Using PET-OMat-S in UPET, we look for the share of Pd replaced by Ir that brings the Young's modulus of Pd (fcc) to 179.4 GPa, within 20.0 GPa. Keep in mind that the settings are fixed in advance. Only 0, 25, 50, 75 and 100 % can be used.

At 75 %, the first run gives a value of 329.3 GPa. That is too high. To find out which way to move, a second run at 25 % is needed. It gives 193.0 GPa. The run at 25 % gives 193.0 GPa, which is close enough to 179.4 GPa. In total, the search took two runs.